This section traces a search for the pressure at which the mean nearest-neighbour distance of Mn3Si (Pm-3n) equals 2.246 Å, within 0.001 Å, based on PBEsol calculations performed in the unnamed plane-wave code. It should be kept in mind that the calculations were restricted to 0, 2, 4, 6 and 8 GPa.

A first calculation at 0 GPa gives a value of 2.262 Å. The current value is too high, and the physics offers a clear guide here: pressure usually brings the atoms closer together. Following this, the search turns to 2 GPa, where the value is 2.257 Å. A linear estimate from the last two results places the target near 6.4 GPa. We therefore run at 6 GPa, the closest available setting, and obtain 2.246 Å. This meets the target of 2.246 Å within the tolerance, which concludes the search after three runs.